## Following the lattice parameter a of Mg2SiGeN4 (I-4) as the pressure changes, up to the target value

For Mg2SiGeN4 (I-4), where does the lattice parameter a hit 4.6373 Å, to within 0.0020 Å, as we vary the pressure? We find out with PBEsol in VASP. Now, runs can be done at 0, 2.5, 5 and 10 GPa, but not at any other setting.

First we try 0 GPa. That gives 4.6533 Å. What we have so far is too high. Physics helps here: pressure usually shortens the lattice parameters. Following that, the next setting is 5 GPa, and it gives 4.6255 Å.

From the last two runs, a straight line suggests about 2.9 GPa. So 2.5 GPa is next, being the nearest we have, and it comes out at 4.6382 Å. That is within the tolerance of the target, so the search stops here.